Setting the lattice parameter c of CaSn2PbO6 (P4/mmm) by varying the pressure

For CaSn2PbO6 (P4/mmm), the lattice parameter c depends on the pressure. The aim is a lattice parameter c of 8.038 Å, within 0.010 Å. We calculate it with PET-OMat-S in UPET. Only the settings 0, 5, 10, 15 and 20 GPa can be computed. Values between them are not available.

The first setting is 20 GPa. It gives 7.908 Å. So far the result is too low. It is known that pressure usually shortens the lattice parameters. The search therefore moves to 15 GPa. The value there is 7.967 Å. A straight line through the two latest results suggests about 9.0 GPa. Since 10 GPa is the nearest setting, we run there. It gives 8.033 Å. The result is close enough to 8.038 Å. The search is complete after three runs.